The task is to find the biaxial strain in the (0001) plane at which C (P6_3/mmc) has an in-plane stress of 5.8 GPa, within 1.0 GPa. The calculations use optB88-vdW in SIESTA. The available settings are limited to -1, -0.5, +0.5 and +1 %.

The search starts at -1 %. The result is -12.7 GPa. So far the value is too low. It is known that more stretching needs more tensile stress. This points to -0.5 % as the next setting. The result is -6.2 GPa. Joined by a straight line, the last two runs reach the target at about +0.42 %. So the next run is at +0.5 %, the nearest setting available. It gives 5.8 GPa. This is within the tolerance of the target. The search ends with three runs in total.